### On the pressure required for a target volume per atom in CoSi (P2_13)

For CoSi (P2_13), the pressure is sought at which the volume per atom comes to 10.769 Å³, with a tolerance of 0.020 Å³. Each run uses PBE as implemented in Quantum ESPRESSO. The available runs are restricted to the settings 0, 2, 4, 6 and 8 GPa.

The initial run is made at 8 GPa and gives 10.501 Å³. As the current value is too low and pressure lowers the volume per atom, the search moves to 6 GPa. The result there is 10.582 Å³. A straight line through the last two runs reaches the target at about 1.4 GPa. The nearest available setting is 2 GPa, which gives 10.759 Å³. With this result the target of 10.769 Å³ is met within the tolerance, and the search ends.